We want to find, among 10 crystals that contain molybdenum, one whose formation energy is -1.16 eV/atom to within 0.06 eV/atom. Each candidate is calculated in turn with PBEsol in VASP.

We already have the mean atomic mass for all candidates, and it is listed here.

```
candidate    structure  mean atomic mass (u)
TaW2Mo2             Cm                 148.1
TiRuMo2CN         Imm2                  61.1
ReMoS6            P4/m                  59.3
Ir3Mo3SiGe2        P-6                 115.3
TaMo              R-3m                 138.4
MoTe2O9         P4/mmm                  41.3
FeMoSn        P6_3/mmc                  90.2
HfMo           WC type                 137.2
Zr2HfMoO8         Pmm2                  48.7
Rh5Mo            P-62m                 101.8
```

The choice is guided by a pattern seen in earlier results for crystals that contain molybdenum: a higher mean atomic mass mostly comes with a higher formation energy.

1. The search begins with TaW2Mo2, at -0.09 eV/atom.
2. That is too high, so a crystal with a lower mean atomic mass is next: Ir3Mo3SiGe2, whose mean atomic mass is 115.3 u. It gives -0.25 eV/atom.
3. The target lies below this value. The next crystal should have a lower mean atomic mass, and FeMoSn, at 90.2 u, is chosen. Its result is 0.17 eV/atom.
4. With FeMoSn the value moved the wrong way, so factors other than the mean atomic mass must play a part. The search goes on. Because the result is too high, we choose MoTe2O9 next, whose mean atomic mass of 41.3 u is lower. Its value is -1.17 eV/atom.

With this result the search is complete, as this crystal is the one we set out to find.